### The share of Ti replaced by Cr that gives Ti2CuS4 (spinel) a chosen mean nearest-neighbour distance

The task is to find a share of Ti replaced by Cr for Ti2CuS4 (spinel). At that share of Ti replaced by Cr, the mean nearest-neighbour distance should be 2.2682 Å, within 0.0002 Å. Calculations with PBEsol in VASP 6.6.1 answer this. The settings at which a calculation may be performed are restricted to 0, 25, 50, 75 and 100 %.

The search begins at 0 %. There the value is 2.2720 Å. An end setting was tried first, and the value was too high. The remaining settings all lie on one side of it. Next comes 50 %, which gives 2.2678 Å. The results at 0 % and 50 % bracket the target. A run at 25 % lies in between. It gives 2.2682 Å. This result is within the tolerance. In total the search used three runs.

Below is a summary of all runs. They follow the order in which they were carried out.

| share replaced (%) | mean nearest-neighbour distance (Å) |
|---|---|
| 0 | 2.2720 |
| 50 | 2.2678 |
| 25 | 2.2682 |